# Dependence of the density of TaNb (P4/nmm) on biaxial strain in the (001) plane

The question is at which biaxial strain in the (001) plane the density of TaNb (P4/nmm) comes to 12.597 g/cm³ to within 0.020 g/cm³. It is answered by calculations with PBE in VASP. The available settings are limited to -3, -2, -1 and 0 %, and each run uses one of these.

At 0 % the first result is 12.499 g/cm³. The current result is too low. It is known that stretching a crystal usually lowers its density, so the search moves to -1 %, where the value is 12.594 g/cm³. This meets the target of 12.597 g/cm³ within the tolerance, and the search stops here.